A maximum atomic spin moment to order: picking from crystals that contain nickel

To find which of 15 crystals that contain nickel reaches a maximum atomic spin moment of 0.64 μB, to within 0.10 μB, the candidates go through PBE calculations in Quantum ESPRESSO one at a time. Each candidate's density of states near the Fermi level has been calculated before. The values are as follows.

| candidate | structure | DOS within 0.2 eV of the Fermi level (states/eV per atom) |
|---|---|---|
| MnNiBi2 | P-3m1 | 0.65 |
| Fe2NiNO | I4mm | 0.77 |
| Ga2Fe3Co3Ni2 | P4mm | 0.74 |
| FeNi2 | I4/mmm | 0.83 |
| AlCo2Ni | I4/mmm | 1.20 |
| CoNi2Cu | Cmmm | 1.27 |
| Ni3Ir | R-3m | 1.80 |
| Co4Ni3Mo | P-4m2 | 1.09 |
| NiSnPF | P4/mmm | 1.08 |
| CrFeNiPt | P4mm | 0.96 |
| MnFeNi6 | Fm-3m | 0.72 |
| Co2NiCu | P-6m2 | 0.92 |
| Fe2CoNi3Pd2 | Pmm2 | 0.72 |
| CoNi2Pt | P2/m | 1.33 |
| CoNi2Mo | F-43m | 1.17 |

The search is guided by earlier results for crystals that contain nickel, in which a higher density of states near the Fermi level usually came with a smaller maximum atomic spin moment.

1. The search starts with Co4Ni3Mo, whose maximum atomic spin moment turns out to be 1.96 μB.
2. That is too high, so the next candidate should have a higher density of states near the Fermi level: CoNi2Pt, at 1.33 states/eV per atom. It gives 1.88 μB.
3. Since the result is too high, the search turns to Ni3Ir, whose density of states near the Fermi level is higher at 1.80 states/eV per atom. Its result is 0.68 μB.

That is close enough to the target to end the search, after three runs, with this crystal.